Searching crystals of space group I-4m2 that contain phosphorus for a chosen density

The aim was to find, among 15 crystals of space group I-4m2 that contain phosphorus, one whose density is 4.14 g/cm³ to within 0.08 g/cm³, calculating candidates one after another with MACE-MPA-0 in MACE 0.3.16. The mean atomic mass, already known for every candidate, is listed below.

| candidate | mean atomic mass (u) |
|---|---|
| BaLiGaP2 | 55.19 |
| AlIn2Sb2P | 88.52 |
| Ga5AsP2N2 | 51.35 |
| GaIn2As2P | 80.03 |
| Ga2InP3 | 57.86 |
| In3AsP2 | 80.22 |
| Ga2InSbP2 | 73.00 |
| Ga3AsP2 | 57.67 |
| Ga3Sb2P | 80.61 |
| GaIn2Sb2P | 95.64 |
| B3AsP2 | 28.22 |
| MgNiPCl | 37.36 |
| Al3Ga2P5 | 37.53 |
| In3As2P | 87.55 |
| Al3AsP2 | 36.30 |

In earlier results for crystals of space group I-4m2 that contain phosphorus, the density was mostly higher where the mean atomic mass was higher. The search uses this as a guide. The first candidate is Al3AsP2, whose density comes out as 2.80 g/cm³. The value is below the target, and the next candidate therefore has a higher mean atomic mass. For Ga2InSbP2, with 73.00 u, the result is 4.71 g/cm³. A straight line through the last two results puts the target at a mean atomic mass of about 62.05 u. Of the remaining candidates, Ga2InP3 (57.86 u) comes nearest, and it gives 4.22 g/cm³. The result falls within the tolerance, so this is the crystal the search was looking for.